Among 10 crystals that contain bismuth, the search looks for an effective hole mass of 1.11 mₑ, within 0.03 mₑ. Each candidate receives its own calculation with r2SCAN in VASP 6.6.1. Earlier calculations provide the minimum direct gap of every candidate. The table shows these values.

| candidate | structure | minimum direct gap (eV) |
|---|---|---|
| TlBiS2 | R-3m | 0.7 |
| TaPb2BiO6 | C2/m | 2.5 |
| LaPb2BiO6 | R-3 | 2.1 |
| Ba4BiPO | I4mm | 0.9 |
| Ba4BiPS | I4mm | 1.0 |
| LiBiI4 | Imma | 2.2 |
| Ca2TaBiO6 | Fm-3m | 2.3 |
| Sr6BiSbN2 | Fm-3m | 0.6 |
| LiBiSe2 | R-3m | 1.4 |
| La2AlBiO6 | P-6m2 | 3.1 |

In earlier results for crystals that contain bismuth, the effective hole mass is mostly larger when the minimum direct gap is larger. The candidates are chosen with this in mind. The first result, for LaPb2BiO6, is 2.31 mₑ. The value is too high, so Sr6BiSbN2, with a smaller minimum direct gap of 0.6 eV, comes next and gives 0.24 mₑ. Since the value lies below the target, the search picks LiBiSe2, whose minimum direct gap of 1.4 eV is larger. It gives 1.11 mₑ. This crystal is the one the search looks for, so the search stops here.